## Screening crystals that contain lead for a wanted value of elastic constant C12

I want to find, among 11 crystals that contain lead, one with an elastic constant C12 of 29.7 GPa within 1.0 GPa. Each candidate is calculated separately with PBEsol in GPAW 26.7.0. From earlier calculations, the candidates have the following volumes per atom.

```
candidate                  volume per atom (Å³)
CdPbTe2 (R-3m)                             29.8
LiPb (CsCl type)                           21.6
NbRhPb (half-Heusler)                      20.0
HgPb2TeS2 (P3m1)                           30.0
GePb (wurtzite)                            31.3
Zn3PbTe4 (Pm-3m)                           25.5
Cs2SnPbI6 (P4/mmm)                         47.3
Sc3PbC (Pm-3m)                             18.3
Li2AgPb (F-43m)                            18.2
CaPb2SbP (P3m1)                            29.6
NaPbI3 (cubic perovskite)                  47.7
```

I choose using a trend from earlier results for crystals that contain lead: where the volume per atom is larger, the elastic constant C12 is mostly lower. The first candidate is HgPb2TeS2. Its elastic constant C12 is 53.0 GPa. The result is above the target. Next I try GePb, whose volume per atom is larger (31.3 Å³), and obtain 29.4 GPa. The result is within the tolerance, so this is the crystal I wanted.